## A target mean nearest-neighbour distance among crystals of three elements

Using PET-OMat-S in UPET 0.3.1, we calculate the mean nearest-neighbour distance of 14 crystals of three elements one at a time until one lies within 0.030 Å of 2.229 Å. The mean atomic mass of every candidate is already known and is listed below.

| candidate | structure | mean atomic mass (u) |
|---|---|---|
| PbAs2S4 | Pnma | 69 |
| Zr2VZn3 | R-3m | 72 |
| AlCuMo2 | P4/mmm | 71 |
| Co2NiPd | Pmmm | 71 |
| HfAlPd6 | P4/mmm | 105 |
| Sc3GaN4 | Pmmm | 33 |
| CsAuBr3 | I4/mmm | 114 |
| Fe4Co3Pt | P4/mmm | 74 |
| Hf3NbO8 | Amm2 | 63 |
| CrAl2B2 | Imm2 | 26 |
| VInO4 | Cmmm | 38 |
| VAlSb | P3_112 | 67 |
| ZrSiC2 | P6_3mc | 36 |
| TaCoSb | half-Heusler | 121 |

Earlier results for crystals of three elements suggest a rule. Those with a higher mean atomic mass mostly show a larger mean nearest-neighbour distance, and this steers the choice.

Starting with VAlSb, we get 2.749 Å. This is too high, so the next candidate has a lower mean atomic mass: Sc3GaN4, with 33 u. It gives 2.214 Å. This crystal meets the target of 2.229 Å, and the search stops here.